Minimum optical phonon frequency of Al2Cu (I4/mcm) as a function of pressure

To locate the pressure that brings the minimum optical phonon frequency of Al2Cu (I4/mcm) to 149.56 cm⁻¹ (tolerance 0.40 cm⁻¹), we carried out a series of PBEsol calculations with VASP 6.6.1. Calculations are available only at the following settings: 0, 1.5, 3 and 6 GPa.

We began at 0 GPa, which yields 145.65 cm⁻¹. The first run used the extreme setting and returned a value that was too low. This left settings on a single side of it, of which 1.5 GPa was tried next. The result was 147.61 cm⁻¹.

From a linear estimate based on the last two runs, the target should be reached near 3.0 GPa. The run at 3 GPa, the nearest available setting, gives 149.67 cm⁻¹. With the target of 149.56 cm⁻¹ reproduced within the tolerance, the search is complete.

The complete set of runs is given in the following table, ordered as they were performed.

```
pressure (GPa)  min. optical phonon at Γ (cm⁻¹)
0                                        145.65
1.5                                      147.61
3                                        149.67
```